Identifying a crystal with a chosen maximum zone-centre phonon frequency without LO shift among crystals that contain cadmium

Which of 10 crystals that contain cadmium has a maximum zone-centre phonon frequency without LO shift of 281 cm⁻¹, within 10 cm⁻¹? We calculate the maximum zone-centre phonon frequency without LO shift one candidate at a time with MACE-MPA-0+D3(BJ) in MACE. The table lists each candidate with its known mean atomic mass.

| candidate | structure | mean atomic mass (u) |
|---|---|---|
| MgZnCd2Se4 | P3m1 | 78.80 |
| ZnCdGeO4 | Pmma | 44.92 |
| Cd2HgS3 | Imm2 | 86.93 |
| Zn3BeCd4S8 | Pm | 56.95 |
| CdHgSeS | P3m1 | 106.01 |
| CdCu2GeTe4 | I-4 | 102.82 |
| MgZn3CdTe5 | R3m | 97.09 |
| CdAg2SiTe4 | I-42m | 108.33 |
| La2MnCdO6 | R-3 | 54.12 |
| CdHgS2 | P3m1 | 94.28 |

Earlier results for crystals that contain cadmium show that a higher mean atomic mass mostly goes with a lower maximum zone-centre phonon frequency without LO shift, which guides the choice of candidates.

1. The search begins with CdHgSeS. Its calculated maximum zone-centre phonon frequency without LO shift is 237 cm⁻¹.
2. Since the value lies below the target, we choose CdCu2GeTe4, a crystal with a lower mean atomic mass (102.82 u). It returns 193 cm⁻¹.
3. Contrary to the expected trend, CdCu2GeTe4 moves the result away from the target. The mean atomic mass is clearly not the whole story. To raise the result, the search moves to a lower mean atomic mass with Cd2HgS3 (86.93 u), which gives 277 cm⁻¹.

After three runs, this crystal is identified as the one sought.